The pressure at which the volume per atom of CoRuSi4 (R-3m) reaches 13.3 Å³, within 0.1 Å³, is determined from calculations with PBEsol in VASP. Runs are possible at 0, 5, 10 and 20 GPa only, and no other settings were considered.

At 0 GPa, a value of 13.6 Å³ is obtained.

The last value was found to be too high. This points to the side of 5 GPa, because pressure lowers the volume per atom, and a value of 13.3 Å³ was obtained with that setting. The target value, 13.3 Å³, is thus reached within the tolerance, and the search was stopped.